## Target band gap of AlAuSe2 (single layer): search over biaxial strain in its plane

At which biaxial strain in its plane does the band gap of AlAuSe2 (single layer) reach 2.017 eV, within 0.004 eV? This is determined by calculations with PBE0@PBE in GPAW. The geometries were taken from an earlier relaxation with PBE. No settings other than 0, +0.75, +1.5 and +3 % were considered in the calculations.

The value obtained in the first run, at 0 %, is 1.997 eV. A value that was too low was obtained in the first run, which used one of the two extreme settings. The remaining candidates all lay on one side, and +1.5 % was taken next. The result was 2.041 eV. By a linear estimate from the last two runs, the target lies at about +0.68 %. The run is made at the nearest available setting, +0.75 %, and gives 2.019 eV. The deviation from the target is within the tolerance. The search was therefore closed.